Finding the biaxial strain in the (0001) plane that gives In2AsP (R3m) a chosen in-plane stress

For In2AsP (R3m), we want the biaxial strain in the (0001) plane that gives an in-plane stress of -0.92 GPa within 0.20 GPa. Calculations with GFN1-xTB in tblite settle this. Keep in mind that runs can be done only at -2, -1, +1 and +2 %.

Starting at -2 %, we get -2.04 GPa.

Because more stretching needs more tensile stress, a value that is too low calls for +1 % next. This run gives 0.97 GPa.

From the last two runs, a linear estimate places the target at about -0.9 %. At -1 %, the nearest available setting, we obtain -1.01 GPa.

This meets the target of -0.92 GPa within the tolerance, so no further runs are needed. In total the search took three runs.